# Determination of the biaxial strain in the (0001) plane at which Al2AsP (R3m) attains a target strain normal to the plane

The aim was to find the biaxial strain in the (0001) plane for which the strain normal to the plane of Al2AsP (R3m) equals -0.288 % to within 0.050 %. To this end, PBEsol calculations were run with Quantum ESPRESSO. Only the settings -1, -0.5, +0.5 and +1 % can be used for the runs.

At -1 %, a value of 0.557 % was obtained in the first run.

So far the result is too high. It is known that a crystal that is stretched in a plane usually gets thinner across it. Accordingly, +0.5 % is chosen as the next setting, and -0.272 % is obtained. The target of -0.288 % is thus met within the tolerance, and the search is ended after two runs.